Among 16 crystals of space group R3m, I look for one with a maximum zone-centre phonon frequency without LO shift of 842 cm⁻¹, within 20 cm⁻¹, calculating one candidate at a time with MACE-MPA-0 in MACE.

Each candidate's mean atomic mass, already known beforehand, is in the table below.

| candidate | mean atomic mass (u) |
|---|---|
| LiGaS2 | 35 |
| Ga5As2P2N | 57 |
| DyTlTeSe | 143 |
| NaScPBr | 45 |
| ScAlGa2N4 | 33 |
| SrSnO2 | 60 |
| Si9Ge5 | 44 |
| AlIn4As3P2 | 77 |
| Ga2In5As7 | 88 |
| CsLiNb2O6 | 42 |
| ZnGaIn3CdO8 | 51 |
| Be3CdTe2S2 | 57 |
| Ga5AsP3N | 53 |
| CuSeCN | 42 |
| VWC2 | 65 |
| Co2NiRu | 69 |

Among crystals of space group R3m, a higher mean atomic mass mostly goes with a lower maximum zone-centre phonon frequency without LO shift, according to earlier results. That guides which candidate I try.

My first calculation is for SrSnO2 and gives 484 cm⁻¹.

That is too low, so I take a crystal with a lower mean atomic mass next: CsLiNb2O6, whose mean atomic mass is 42 u. It gives 830 cm⁻¹.

This lies within the tolerance, so the search ends with this crystal after two runs.